For MgSe (rock salt), I searched for the biaxial strain in the (001) plane that brings the minimum direct gap to 4.51 eV ± 0.02 eV. All runs used GLLB-SC in GPAW. The crystal structures were relaxed beforehand with PBEsol. I can only run calculations at the following settings: -1.2, 0, +1.2 and +2.4 %.

At +2.4 %, the first result was 4.36 eV.
I started at the end of the available range and got a value that was too low. That leaves only the settings on one side, and I continued with 0 %, which gave 4.67 eV.
The linear estimate from the two latest runs is +1.2 %. Taking the nearest setting, +1.2 %, I obtained 4.51 eV.
The result lies within the tolerance of the target, so no further runs are needed.